The goal is to find the biaxial strain in the (111) plane at which the mean nearest-neighbour distance for AlF3 (ReO3 type) comes to 1.802 Å, within 0.001 Å. I ran PBEsol calculations in Quantum ESPRESSO at several settings. Keep in mind that runs are only possible at -0.75, 0, +0.75 and +1.5 %, so the answer has to be one of those settings.

I started at 0 % and got 1.807 Å.

The current value is too high, and stretching a crystal usually moves its atoms apart. That makes -0.75 % the sensible next step. It gave 1.802 Å.

That sits within the tolerance of the target, so no further runs are needed. Total: two runs.